Selecting from single layers by effective hole mass

Among 9 single layers, one with an effective hole mass of 0.540 mₑ is sought. The tolerance is 0.020 mₑ. Candidates are calculated one after another with PBE in CP2K. The structures used here come from an earlier relaxation with PBE+D3(BJ).

For each candidate, the minimum direct gap is already known from previous calculations. The table collects these values.

| candidate | minimum direct gap (eV) |
|---|---|
| ZrHf3Se4S4 | 0.7 |
| WMoO4 | 1.8 |
| WMoTe4 | 1.2 |
| Ta2BiPS4O4 | 2.5 |
| W2Se3S | 1.7 |
| ZrHf3Se7S | 0.5 |
| HfSn2Se6 | 0.9 |
| W2SeS3 | 1.9 |
| ZrHf2S6 | 1.3 |

For single layers, earlier results link minimum direct gap and effective hole mass. A higher value of one mostly comes with a higher value of the other. The choice of candidates follows this.

Candidate 1 is HfSn2Se6, with an effective hole mass of 0.282 mₑ. The result is too low. So the search turns to a larger minimum direct gap. The choice is WMoTe4, at 1.2 eV. Its result is 0.546 mₑ. The tolerance is met. The search ends after two runs.